Band gap across crystals of space group C2: looking for a match to the target

We looked for a crystal among 8 crystals of space group C2 whose band gap is 0.45 eV, within 0.09 eV, calculating one candidate at a time using PBEsol in VASP. The formation energy of each candidate is known from earlier calculations and listed below.

```
candidate	formation energy (eV/atom)
Li2In4Bi2SeS3	-0.5009
AuBiP2O7	-1.6848
YSc4Al4GaN10	-1.4892
RbCuH2O2	-0.9860
Ag2HgSnSe2S2	-0.2170
Ga3InHg2Se8	-0.4684
MgAlInTe2S2	-0.7203
CdCu2SnSe2S2	-0.3817
```

Within crystals of space group C2, the formation energy and the band gap have mostly moved in opposite directions in earlier results: a higher formation energy, a smaller band gap. That helps decide where to look.

The search begins with Ag2HgSnSe2S2, which gives 0.00 eV. Below the target, so the search turns to a lower formation energy. For Ga3InHg2Se8, with a formation energy of -0.4684 eV/atom, the result is 0.77 eV. The last two results, joined by a straight line, suggest a formation energy of about -0.3639 eV/atom. The nearest candidate still available is CdCu2SnSe2S2 at -0.3817 eV/atom. It gives 0.00 eV. The search ends without a crystal to report. Its rule and the results so far say the formation energy should lie between -0.4684 eV/atom and -0.3817 eV/atom, yet every candidate left untried falls outside that range. The nearest result was 0.77 eV, for Ga3InHg2Se8. The target had been 0.45 eV, and three runs were made in total.